## Mean nearest-neighbour distance among crystals that contain zirconium

The target is a mean nearest-neighbour distance of 2.6116 Å, within 0.0300 Å, among 10 crystals that contain zirconium. Each candidate is calculated in turn with PBEsol, using VASP 6.6.1.

Below, the candidates appear with their mean atomic mass, which is known in advance.

```
candidate              mean atomic mass (u)
ZrHf3Se8 (I-42m)                     104.87
Zr2Ti2CuAg (P4mm)                     74.93
ZrSiGeN4 (I2_12_12_1)                 35.42
Zr2As2S (P6_3/mmc)                    72.87
NaZr2AlO6 (Pmm2)                      32.84
ZrHfW2N4O4 (Cm)                       63.12
Sr3ZrSn2O9 (P4/mmm)                   49.03
ZrSi3Ge2C2 (Pmm2)                     43.10
ZrHfSi2O8 (Imm2)                      37.82
Zr2Hf5C7 (I4/mmm)                     82.78
```

In earlier results for crystals that contain zirconium, crystals whose mean atomic mass is higher mostly had a larger mean nearest-neighbour distance. The search follows this rule within the family. Zr2Hf5C7 comes first. Its mean nearest-neighbour distance is 2.3028 Å. With the result too low, ZrHf3Se8 is chosen for its higher mean atomic mass of 104.87 u. It returns 2.6232 Å. This is the crystal the search was looking for, found after two runs.